## Search over pressure for a target density of RbBr (rock salt)

The task is to find the pressure at which RbBr (rock salt) has a density of 3.472 g/cm³, within 0.020 g/cm³. The calculations use LAK in VASP 6.6.1. Runs are possible only at 0, 0.5, 1 and 2 GPa.

The search begins at 0 GPa, which gives 3.377 g/cm³. So far the value is too low. It is known that pressure raises the density. This points to 0.5 GPa as the next setting. The result is 3.468 g/cm³. This is within the tolerance of the target. The search ends with two runs in total.